Calculations with r2SCAN in VASP locate the biaxial strain in the (001) plane that brings the volume per atom of Al4As2PN (Cm) to 18.175 Å³, within 0.070 Å³. Values exist only at -3, -1.5, 0, +1.5 and +3 %, with no intermediate settings.

Initially, at 0 %, the value is 18.535 Å³. It is known that stretching a crystal usually gives it more volume. As the value obtained so far is too high, -3 % is chosen next and yields 17.854 Å³.

A linear estimate places the target at about -1.6 %. The run at the nearest setting, -1.5 %, yields 18.192 Å³. This meets the target within the tolerance and concludes the search.

The following table lists all runs in chronological order.

```
strain (%)  volume per atom (Å³)
0                         18.535
-3                        17.854
-1.5                      18.192
```